## Setting the mean nearest-neighbour distance of AlNi2Ag (P3m1) by means of biaxial strain in the (10-10) plane

Runs with EAM in LAMMPS are used to find the biaxial strain in the (10-10) plane at which AlNi2Ag (P3m1) reaches a mean nearest-neighbour distance of 2.513 Å. A deviation of up to 0.003 Å is accepted. Calculations are available only at -3.6, -2.4, -1.2 and 0 %.

At 0 %, the first run gives 2.581 Å. A result that is too high calls for a change of setting. The change is chosen because stretching a crystal usually moves its atoms apart. −2.4 % is taken next. It yields 2.536 Å. A linear estimate gives about −3.6 %. The run is made at −3.6 %, as close as the settings allow. The result is 2.513 Å. The result matches the target of 2.513 Å within the tolerance. No further run is needed.

The runs described above are listed below in the order in which they were made.

| strain (%) | mean nearest-neighbour distance (Å) |
|---|---|
| 0 | 2.581 |
| −2.4 | 2.536 |
| −3.6 | 2.513 |